**A target net spin moment per atom among crystals of two elements**

The aim is a net spin moment per atom of 1.64 μB (within 0.04 μB) among 8 crystals of two elements. HLE17 calculations in VASP treat one candidate at a time. Before the present calculations, each structure was relaxed with PBEsol. As a starting point, the table below gives the density of states near the Fermi level of each candidate from earlier calculations.

| candidate | structure | DOS within 0.2 eV of the Fermi level (states/eV per atom) |
|---|---|---|
| VO2 | rutile | 0.4 |
| Al3Fe4 | I4/mmm | 0.4 |
| AlCo3 | Cu3Au type | 0.6 |
| Co8Pt | I4/mmm | 0.8 |
| Mn3B4 | Immm | 0.3 |
| Al3Co4 | I4/mmm | 0.6 |
| Mn3Ga4 | Immm | 0.5 |
| Fe3N | P-6m2 | 1.0 |

Earlier results for crystals of two elements indicate that those with a higher density of states near the Fermi level mostly have a larger net spin moment per atom, which is used to guide the search.

For Mn3B4, the first candidate, the calculated net spin moment per atom is 1.04 μB.

Next is AlCo3, whose density of states near the Fermi level of 0.6 states/eV per atom is higher. Its result is 1.06 μB.

A higher density of states near the Fermi level is needed, and Co8Pt (0.8 states/eV per atom) is calculated next, returning 1.59 μB.

Since the value is too low, Fe3N is tried next, having a higher density of states near the Fermi level of 1.0 states/eV per atom. It yields 1.65 μB.

This identifies the crystal sought, which concludes the search.